For K2O (antifluorite), the thickness of a film with (110) faces is sought at which the band gap equals 1.41 eV to within 0.01 eV. Each run uses r2SCAN+D3(BJ)-ATM in the unnamed plane-wave code. The available settings are limited to 4.5, 6.7, 9 and 11.2 Å.

The search begins at 4.5 Å, with a result of 1.21 eV. Settings on only one side remain after the first run, at an extreme setting, returned a value that is too low. Running 6.7 Å next gives 1.32 eV. The change was in the right direction, though too small, so 9 Å is tried next, with 1.41 eV. The result lies within the tolerance, so the search stops here.